## Screening crystals of space group P4_132 for a target volume per atom

The question is which of 10 crystals of space group P4_132 reaches a volume per atom of 23.1 Å³, within 3.0 Å³. Each candidate is calculated in turn, with PBE in the unnamed plane-wave code.

For every candidate, the mean atomic mass is known in advance. It is listed below.

| candidate | mean atomic mass (u) |
|---|---|
| BiO3 | 64.24 |
| Rb | 85.47 |
| Li | 6.94 |
| BP | 20.89 |
| Si | 28.09 |
| BN | 12.41 |
| Cs | 132.91 |
| MgO | 20.15 |
| Te | 127.60 |
| P | 30.97 |

Earlier data on crystals of space group P4_132: mean atomic mass and volume per atom mostly rise together. So a higher mean atomic mass points to a larger volume per atom. This guides the selection.

1. Te is calculated first. The volume per atom is 35.6 Å³.
2. This is too high. The next choice is Rb, whose mean atomic mass is lower, at 85.47 u. It gives 97.2 Å³.
3. Rb moved the value away from the target, against the rule of thumb. The mean atomic mass alone does not decide the result. The search continues. Next, because the value is too high, comes Li, whose mean atomic mass of 6.94 u is lower. Its result is 22.1 Å³.

This crystal meets the target. The search is complete.